Task: find the strain along [110] under uniaxial stress at which Ca2ZnN2 (I4/mmm) has a volume per atom of 16.07 Å³, within 0.02 Å³. The runs use PET-MAD-S 1.6 in UPET. We can run the calculation at -2.4, -1.2, 0, +1.2 and +2.4 % only.

The calculation at 0 % comes first. It gives 15.94 Å³.

The value so far is too low. We know that stretching a crystal usually gives it more volume. So the next setting is +1.2 %. It gives 16.07 Å³. This is within the tolerance. The search ends.